We wish to know the biaxial strain in the (001) plane at which the strain normal to the plane of Ni4B3 (C2/c) comes to 1.53 %, give or take 0.20 %. Calculations with LDA, carried out in VASP 6.6.1, will settle the question. The settings at which a run can be made are -2, -1, +1 and +2 %, and none besides.

The first run, at +2 %, gives −1.90 %.

As the current value is too low and a crystal that is stretched in a plane usually gets thinner across it, the search moves to −1 %. This gives 0.97 %.

Drawing a straight line through the two most recent results, we expect the target near −1.6 %. We therefore run at −2 %, the closest setting to hand, and obtain 1.96 %.

The neighbouring settings −2 % and −1 % give results on either side of the target of 1.53 %, and neither is within the tolerance. Of the two, −2 % comes closer, with 1.96 %. If the result varied linearly between them, the target would be reached at about −1.6 %.

The table that follows lists each run in turn, in the order in which it was made.

```
strain (%)	normal strain (%)
2	-1.90
-1	0.97
-2	1.96
```